**On the choice of number of layers that gives WS2 (P6_3/mmc) a desired band gap**

This section follows a search for the number of layers that gives WS2 (P6_3/mmc) a band gap of 1.891 eV, within 0.050 eV, the band gap being calculated with LDA in FLEUR. The geometries on which these values rest were obtained earlier by relaxation with PBE+D3(BJ). At our disposal are runs at the settings 1, 2, 3 and 5 layers and at no others, and it is within this set that the answer has to be found.

At 2 layers, the starting point, the result is 1.294 eV. The value so far lies below the target, but one run alone does not reveal the direction in which to move, so a second is made at 3 layers, giving 1.064 eV. As the result has moved away from the target, the search turns back to 1 layer, on the other side, where the result is 1.906 eV. With this value inside the tolerance, the search comes to an end.